Here is a search problem. Which of these 9 crystals of two elements has a maximum atomic spin moment of 2.36 μB to within 0.08 μB? We answer it with VASP at the PBE level, one candidate after another.

We start from the density of states near the Fermi level of the candidates, which earlier calculations provide:

| candidate | structure | DOS within 0.2 eV of the Fermi level (states/eV per atom) |
|---|---|---|
| CoRu2 | CdI2 type | 1.478 |
| MnAs | Pnma | 1.013 |
| Ti3Ta | Fm-3m | 1.988 |
| FeNi3 | Cu3Au type | 0.766 |
| PrTl3 | Cu3Au type | 1.472 |
| Co3N | P6_322 | 1.229 |
| Ni2Rh | CdI2 type | 1.524 |
| MnFe | CsCl type | 1.189 |
| MnCo7 | Cmm2 | 1.164 |

This trend holds for crystals of two elements in earlier results: a higher density of states near the Fermi level mostly comes with a smaller maximum atomic spin moment. It helps us decide which candidate to try. First up is MnFe, with a result of 1.64 μB. Being below the target, the result points to a lower density of states near the Fermi level. For FeNi3 (density of states near the Fermi level 0.766 states/eV per atom), the calculation gave 2.90 μB. The last two results define a straight line that meets the target at a density of states near the Fermi level of around 0.947 states/eV per atom. The nearest remaining crystal is MnAs (1.013 states/eV per atom), which gives 2.71 μB. Since the result exceeds the target, the next candidate has a higher density of states near the Fermi level. This is MnCo7 (1.164 states/eV per atom), which gives 2.70 μB. At this point the exercise has a clear outcome. Following the rule, the wanted crystal should have a density of states near the Fermi level from 1.164 states/eV per atom to 1.189 states/eV per atom, but no untried candidate lies in that interval. Of the crystals we did compute, MnCo7 came nearest, with 2.70 μB. In all, the search took four runs.